# Search among crystals of two elements for a set effective hole mass

The task is to find an effective hole mass of 0.731 mₑ, within 0.040 mₑ, among 8 crystals of two elements. Candidates are calculated one at a time using LDA in FLEUR. Before these calculations, all structures were relaxed with a different method, HSE06.

Earlier calculations give the band gap of each candidate:

| candidate | structure | band gap (eV) |
|---|---|---|
| PbTe | rock salt | 0.70 |
| BeSe | NiAs type | 0.51 |
| ZnS | wurtzite | 1.87 |
| SrO | CsCl type | 2.66 |
| SnS2 | Fd-3m | 1.08 |
| BeTe | zinc blende | 1.88 |
| Nb2O5 | C2/m | 2.33 |
| BeO | P4_2/mnm | 7.20 |

In earlier results for crystals of two elements, the band gap and the effective hole mass mostly rose together, with a larger band gap matching a larger effective hole mass. This informs which candidate comes next.

Starting with BeSe, we obtain 0.383 mₑ. Too low. The next choice is ZnS, whose band gap of 1.87 eV is larger, and its result is 0.412 mₑ. This is too low, so the next candidate has a larger band gap: SrO, with 2.66 eV. It gives 0.734 mₑ. This crystal falls within the tolerance and is therefore the match. The search took three runs.